Calculations with RPBE+D3 in VASP are used to find the share of As replaced by Sb at which the mean nearest-neighbour distance of InAs (zinc blende) comes to 2.7100 Å, within 0.0090 Å. The available runs cover 0, 25, 50, 75 and 100 % and nothing in between.

We start at 0 % and obtain 2.6709 Å. With the first run at an extreme setting already falling short, the search can move in one direction only. It continues with 25 % and obtains 2.7061 Å. This lies close enough to the target to end the search.